Our goal is to find, among 12 crystals of four elements, a crystal with a mean nearest-neighbour distance of 2.06 Å, to within 0.04 Å. The mean nearest-neighbour distance is calculated with PET-OMAD-S in UPET, one candidate at a time.

The table below gives the mean atomic mass of each candidate, which we know in advance.

| candidate | mean atomic mass (u) |
|---|---|
| Ti3Pt3SiGe2 (I-4m2) | 100.2 |
| SrGeTeS6 (P312) | 53.4 |
| YScGaAu (P4_2/mmc) | 100.1 |
| In3SbAsP (Cm) | 95.4 |
| SrPbAsI (Pmm2) | 124.2 |
| YAlInP3 (I4mm) | 53.9 |
| Ga2In4As3P3 (P3m1) | 76.4 |
| Ti2VC2N (P-3m1) | 30.8 |
| HfSi4PbN8 (Pm) | 43.6 |
| Nb2Cr2CN (P4mm) | 52.6 |
| Hf3TiAlSi3 (Pm) | 86.8 |
| Al2Ga3As3P2 (Cm) | 55.0 |

To choose the next candidate, we lean on earlier results for crystals of four elements, which show that those with a higher mean atomic mass mostly have a larger mean nearest-neighbour distance.

Starting with Al2Ga3As3P2, the mean nearest-neighbour distance is 2.40 Å. Too high. Ti2VC2N, whose mean atomic mass is 30.8 u, is lower in mean atomic mass and gives 2.09 Å. That settles it: this is the crystal we were looking for, found after two runs.